We search for the strain along [001] under uniaxial stress that brings the volume per atom of AlGaInSb3 (Imm2) to 30.99 Å³, with a tolerance of 0.01 Å³. Each run uses PET-MAD-S 1.6 in UPET. The choice of settings is limited to -1, -0.5, 0, +0.5 and +1 %.

We start at 0 % and obtain 31.07 Å³. It is known that stretching a crystal usually gives it more volume. The value so far is too high, so the next run uses -1 %, with a result of 30.97 Å³. The results at -1 % and 0 % lie on either side of the target. The run at -0.5 %, between them, yields 31.02 Å³. The settings -1 % and -0.5 % are neighbours, and the target of 30.99 Å³ lies between their results. Neither result is within the tolerance. The closest is -1 %, with 30.97 Å³. A straight line between the two results reaches the target at about -0.80 %.